### Which of the crystals of space group I4/mmm has the wanted median optical transition energy

The task is to find which of 12 crystals of space group I4/mmm has a median optical transition energy of 3.119 eV, give or take 0.300 eV. Each candidate is calculated in turn with r2SCAN, using VASP 6.6.1. For each of the candidates, the minimum direct gap is known from previous calculations:

| candidate | minimum direct gap (eV) |
|---|---|
| Ca2GeO4 | 4.4 |
| Ti3Bi4O12 | 2.8 |
| Ba2SnO4 | 3.8 |
| MgGe2SeS2 | 0.7 |
| Ba3PdO4 | 2.5 |
| Ta2PbBi2O9 | 3.2 |
| CaTa2Bi2O9 | 3.2 |
| Ba3In2O6 | 1.9 |
| Pb3Te2Se | 0.7 |
| BaTa2Bi2O9 | 2.9 |
| MgSn2SeS2 | 1.0 |
| MgPb2SeS2 | 1.6 |

In earlier results for crystals of space group I4/mmm, the minimum direct gap and the median optical transition energy have mostly risen together, so that a larger minimum direct gap meant a higher median optical transition energy. The search follows this trend. The first candidate is MgPb2SeS2, whose median optical transition energy comes out at 3.861 eV. Too high, so we move to a smaller minimum direct gap. The choice is MgSn2SeS2, whose minimum direct gap is 1.0 eV, and its result is 3.183 eV. This result is within the tolerance, and so this crystal is the answer to the search.